## Identifying, among crystals of space group I4/mmm, a crystal with a specified Sommerfeld coefficient

Among 12 crystals of space group I4/mmm, a crystal is sought with a Sommerfeld coefficient of 4.6 mJ/(K²·mol of atoms), within a tolerance of 0.1 mJ/(K²·mol of atoms). The Sommerfeld coefficient of each candidate is calculated in turn with PBEsol+DMFT, using w2dynamics. These calculations start from structures that had already been relaxed with r2SCAN. The DMFT results are for the paramagnetic state at 600 K. Earlier calculations provide the quasiparticle mass enhancement for every candidate, as given in the following table.

```
candidate    mass enhancement
GaNi4Sn2Sb                1.2
ZrTi3N4                   1.2
Ti3Cu4                    1.3
TaNbGe                    1.1
Hf2TiC3                   1.0
NbAl5Pt2                  1.1
Nb4N3                     1.1
Sc2Al4FeGe2               1.1
Pt2Mo                     1.3
VNi3                      1.4
Nb3Cu4                    1.2
Cr4Al3                    1.6
```

Among crystals of space group I4/mmm, a larger quasiparticle mass enhancement has in earlier results mostly gone together with a larger Sommerfeld coefficient. The search draws on this tendency.

VNi3 is calculated first and gives 1.9 mJ/(K²·mol of atoms).

To raise the result, the search moves to a larger quasiparticle mass enhancement, selecting Cr4Al3 (1.6). The value obtained is 4.6 mJ/(K²·mol of atoms).

This crystal is therefore the one sought, and the search ends.